**Search for a specified band gap among crystals that contain lead**

This memo describes a search among 10 crystals that contain lead for one with a band gap of 0.95 eV, within 0.10 eV. Candidates are calculated one by one with r2SCAN in VASP.

Values of the volume per atom from earlier calculations are available for all candidates and are tabulated below.

| candidate | structure | volume per atom (Å³) |
|---|---|---|
| HgPbTeS | P3m1 | 35.0 |
| Pb2SbPO6 | Fm-3m | 12.6 |
| HfSnPb2O6 | Fm-3m | 13.8 |
| MgHfTiPbO6 | F-43m | 12.6 |
| Ge5Sn4Pb | R3m | 29.5 |
| SnPb3O | Pm-3m | 25.7 |
| Sn2Pb2P2BrCl | P2/m | 27.8 |
| HfPbN2 | P4/nmm | 16.1 |
| PbZrO3 | Cmcm | 14.2 |
| CdPb4Te5 | C2/m | 33.5 |

Within crystals that contain lead, earlier results show a smaller band gap for most of those with a larger volume per atom. This serves as a guide in choosing among the candidates.

1. For Pb2SbPO6, the first candidate, the calculated band gap is 2.18 eV.
2. To lower the result, the next crystal has a larger volume per atom: SnPb3O, at 25.7 Å³. Its calculation gives 0.00 eV.
3. To raise the result, the next crystal has a smaller volume per atom: HfPbN2, at 16.1 Å³. Its calculation gives 1.00 eV.

This crystal matches the target of 0.95 eV within the tolerance. The search ends after three runs.